Which of the single layers has the wanted work function

Which of 11 single layers has a work function of 4.958 eV, within 0.030 eV? We calculate the work function for one candidate at a time with PBEsol in ABINIT 10.8.3.

The table below shows the mean nearest-neighbour distance of each candidate, as found in earlier calculations.

```
candidate  mean nearest-neighbour distance (Å)
TaO2                                     2.067
TaNbSe2S2                                2.498
GeSe2                                    2.553
CrTe2                                    2.671
WSe2                                     2.525
TaS2                                     2.459
TaSe2                                    2.584
TiReS4                                   2.371
WTe2                                     2.720
TaMoSe2S2                                2.468
TaVSe2S2                                 2.423
```

In single layers, a larger mean nearest-neighbour distance tends to come with a smaller work function. Earlier results show this, and it steers the next pick.

The first calculation, for TaS2, gives a work function of 5.078 eV.

The value is too high. Next comes WSe2, whose mean nearest-neighbour distance is larger, at 2.525 Å. It gives 4.976 eV.

WSe2 gives 4.976 eV and so meets the target. That took two runs.